Sought here is a crystal among 9 crystals of space group I4_1/amd with a formation energy of −0.70 eV/atom, within 0.10 eV/atom. Values come from SevenNet-0 in SevenNet, one candidate at a time.

Earlier calculations give the volume per atom of each candidate:

| candidate | volume per atom (Å³) |
|---|---|
| ZrSiO4 | 11.3 |
| LaPO4 | 14.0 |
| TiSe2 | 23.0 |
| ZrSiS4 | 21.7 |
| Ti2N | 12.7 |
| ZrSiSe4 | 25.7 |
| LiFeSe2 | 17.7 |
| SrCu2O2 | 15.0 |
| BaAg2O2 | 19.5 |

Earlier results for crystals of space group I4_1/amd show that those with a larger volume per atom mostly have a higher formation energy. This guides the choice.

1. A first calculation, for TiSe2, returns −1.00 eV/atom.
2. Too low. Turning to a larger volume per atom, the next candidate is ZrSiSe4 (25.7 Å³), which gives −0.68 eV/atom.

This crystal is the one sought, matching −0.70 eV/atom. The search ends after two runs.